At what thickness of a hydrogen-capped film with (10-10) faces does the minimum direct gap of Si (P6_3/mmc) come to 0.69 eV, within a tolerance of 0.02 eV? This is settled by calculations at the PBEsol level in GPAW. Calculations are, however, available only at 6.6, 10, 13.3 and 16.6 Å, so the answer must be drawn from these settings alone.

We begin at 16.6 Å, which gives 0.50 eV.

At the extreme setting tried first, the value came out too low. This leaves only the settings on one side of it, and of these 10 Å is the next to be tried, yielding 0.70 eV.

As this is within the tolerance of the target, the search is complete, having required two runs in all.